To find which of 14 crystals that contain selenium reaches a maximum zone-centre phonon frequency without LO shift of 204.10 cm⁻¹ (within 8.00 cm⁻¹), I calculated candidates one after the other using PBEsol in VASP 6.6.1. Here is the mean nearest-neighbour distance for each candidate, taken from earlier calculations:

```
candidate,structure,mean nearest-neighbour distance (Å)
LaCuSe2,R-3m,2.42
ZrHfSe2O2,Pmm2,2.22
ScTlSe2,R-3m,2.83
ZnSnSe2,P-4m2,2.57
Zn3SnSe2S2,Cmm2,2.40
Sc2CdSe4,I-4,2.57
CsLiMoSe4,F-43m,2.63
Ga2Se2S,Imm2,2.30
MgSnPbSe3,P3m1,2.88
CsNaSe,P4/nmm,2.98
Al2CuAgSe4,I-4,2.43
CoNiSe2,R-3m,2.25
ZnCu2SiSe4,I-42m,2.35
Mg3Zn2Se5,I4/mmm,2.67
```

Among crystals that contain selenium, a larger mean nearest-neighbour distance has mostly gone with a lower maximum zone-centre phonon frequency without LO shift in earlier results. That steered which candidate I picked next.

I started with Mg3Zn2Se5, which gave 256.30 cm⁻¹.

Since the result was too high, I moved to a crystal with a larger mean nearest-neighbour distance, ScTlSe2 (2.83 Å), and got 264.41 cm⁻¹.

With ScTlSe2, the value went the wrong way despite the rule of thumb. The mean nearest-neighbour distance evidently isn't the whole story. With the result too high, CsNaSe came next because of its larger mean nearest-neighbour distance (2.98 Å). It gave 203.55 cm⁻¹.

Since this is within the tolerance, this crystal is the answer, found after three runs.